The question is which of 14 crystals of two elements has a linear thermal expansion coefficient at 300 K within 0.7 ×10⁻⁶/K of 27.5 ×10⁻⁶/K. Calculations with PBEsol in VASP 6.6.1 are made for one candidate after another.

Earlier calculations provide the Debye temperature of the candidates. The following table summarises them.

| candidate | structure | elastic Debye temperature (K) |
|---|---|---|
| W2Mo | I4/mmm | 396.81 |
| MgO | rock salt | 929.75 |
| SrI2 | fluorite | 128.69 |
| TiAu | P4/nmm | 315.00 |
| ScPt3 | Cu3Au type | 338.45 |
| GaAs | zinc blende | 333.41 |
| FeTe2 | Pa-3 | 388.97 |
| LaSn3 | Cu3Au type | 228.81 |
| ZrRh3 | Cu3Au type | 449.82 |
| Si5Sn3 | P-4m2 | 357.18 |
| PtPb | NiAs type | 181.66 |
| SrTl | CsCl type | 159.34 |
| Mg3Bi2 | P-3m1 | 178.90 |
| Ga3Pt2 | P-3m1 | 253.50 |

Earlier results for crystals of two elements point to a relation between Debye temperature and linear thermal expansion coefficient at 300 K. A higher Debye temperature mostly comes with a smaller linear thermal expansion coefficient at 300 K. The search is guided by this relation.

Beginning with LaSn3, the calculated linear thermal expansion coefficient at 300 K is 16.9 ×10⁻⁶/K.

A result that is too low calls for a lower Debye temperature. The candidate SrI2 has 128.69 K. It yields 27.2 ×10⁻⁶/K.

This value is within the tolerance. The search thus ends after two runs with this crystal.